**Matching a target maximum zone-centre phonon frequency without LO shift within crystals of space group R3m**

Which of 13 crystals of space group R3m comes to a maximum zone-centre phonon frequency without LO shift of 329.9 cm⁻¹, give or take 20.0 cm⁻¹? To find out, PBEsol calculations in the unnamed code are run for one candidate at a time. The table below lists the volume per atom for each candidate, taken from earlier calculations.

| candidate | volume per atom (Å³) |
|---|---|
| InAuTe2 | 32.7 |
| ZnHgTeSe | 28.3 |
| CdTe | 34.2 |
| ZrSn2N4 | 13.3 |
| Ga3In2As5 | 24.9 |
| SrZnGaPt | 22.1 |
| GaIn3N4 | 14.5 |
| Li4Ag2PbBi | 18.6 |
| Sr2AgPt | 33.7 |
| Ga3B2As5 | 18.9 |
| BaSrTi2O6 | 12.2 |
| Ga7Sb2As4P | 23.9 |
| Al6GaP7 | 20.4 |

The choice is guided by earlier results for crystals of space group R3m, in which the maximum zone-centre phonon frequency without LO shift mostly falls as the volume per atom rises.

The crystal ZrSn2N4 comes first, and its maximum zone-centre phonon frequency without LO shift turns out to be 765.9 cm⁻¹.

Since the result lies above the target, the next candidate should have a larger volume per atom. The crystal Ga3In2As5, with 24.9 Å³, gives 260.8 cm⁻¹.

A straight line through the last two results puts the target at a volume per atom of about 23.3 Å³. Of the candidates left, Ga7Sb2As4P comes nearest, at 23.9 Å³, and gives 343.8 cm⁻¹.

This result lies within the tolerance, and the crystal is the one sought.